### A target electron affinity among films with (001) faces

Here we have 12 films with (001) faces, and we want the one whose electron affinity is 1.870 eV, give or take 0.090 eV. The electron affinity of each candidate gets calculated with PBE in GPAW, one after the other.

Earlier calculations have the band gap for all the candidates, listed below.

```
candidate    crystal structure              film  band gap (eV)
Ge(001)               P4_32_12  10.7 Å, H-capped           1.13
SrMoO4(001)             I4_1/a             9.1 Å           3.60
BiSeCl(001)               Pnma            11.7 Å           1.66
MgH2(001)               rutile             6.0 Å           3.59
CsBSe3(001)             P2_1/c            12.2 Å           1.56
MgC2(001)               I4/mmm             5.6 Å           3.20
KClO4(001)                Pnma             7.4 Å           5.56
PbS(001)             rock salt             9.0 Å           0.97
Si(001)                diamond   5.5 Å, H-capped           2.02
ZnAs(001)                 Pbca             7.6 Å           0.85
HfCdO3(001)               C2/m            14.1 Å           2.55
GeSnO4(001)             P2_1/c             5.0 Å           0.93
```

Going by earlier results for films with (001) faces, those whose band gap is larger mostly have an electron affinity that is smaller. That steers the next pick.

Starting with CsBSe3(001), we get an electron affinity of 2.943 eV. The result exceeds the target, and the search turns to a larger band gap. The choice is MgC2(001), at 3.20 eV, which yields 3.617 eV. Here the rule of thumb fails, since MgC2(001) ends up further from the target, so something besides the band gap plays a part. Since the value is too high, the next candidate should have a larger band gap. We take SrMoO4(001) (3.60 eV) and find 3.598 eV. That is too high, so a crystal with a larger band gap comes next: KClO4(001), with a band gap of 5.56 eV. It gives 1.868 eV. That matches 1.870 eV, so the search ends here after four runs.